The aim is to find, among 13 crystals with the half-Heusler structure that contain platinum, a crystal whose elastic constant C44 is 22 GPa within 2 GPa. Each candidate is calculated in turn with PBE in VASP. Earlier calculations give the formation energy of each candidate, as listed below.

```
candidate  formation energy (eV/atom)
MnPtAs                        -0.2878
MnPtSb                        -0.3646
TiPtGe                        -0.8662
YPtSb                         -1.2194
HfPtSi                        -1.0150
DyPtBi                        -0.9427
ScPtSb                        -1.1641
LuPtBi                        -0.9975
LaPtBi                        -1.0451
CuPtSb                        -0.2227
MgPtSb                        -0.7063
HfPtGe                        -0.9725
ZrPtGe                        -1.0091
```

Earlier results for crystals with the half-Heusler structure that contain platinum show that those with a higher formation energy mostly have a lower elastic constant C44, and this guides the choice.

The first candidate is HfPtGe, and its elastic constant C44 comes out as 78 GPa. The result is too high. Next is CuPtSb, whose formation energy is higher at -0.2227 eV/atom, and it gives 10 GPa. A straight line through the last two results puts the target at a formation energy of about -0.3550 eV/atom. Of those left, MnPtSb comes nearest (-0.3646 eV/atom), and it gives 37 GPa. Linear estimate from the last two results: a formation energy of about -0.2858 eV/atom. The closest remaining candidate is MnPtAs, at -0.2878 eV/atom, giving 26 GPa. Going by the results so far and the rule that guided the search, the wanted crystal should have a formation energy between -0.2878 eV/atom and -0.2227 eV/atom. None of the untried candidates lies in that range, so the search ends here. The closest result came from MnPtAs, with 26 GPa.